The thickness of a film with (010) faces at which FeCo (P2_1/m) reaches the wanted mean nearest-neighbour distance

To find the thickness of a film with (010) faces at which FeCo (P2_1/m) has a mean nearest-neighbour distance of 2.4065 Å (within 0.0020 Å), I did a series of MACE-MPA-0 runs with MACE 0.3.16. Bear in mind that the only settings available for runs are 4, 8, 12 and 16 Å.

To begin with I did a run at 4 Å and got 2.3701 Å.

The opening run took the setting at one limit of the range and fell short. Every remaining candidate therefore lay on one side, and 12 Å came next, giving 2.4074 Å.

That falls within the tolerance, so no further runs were needed.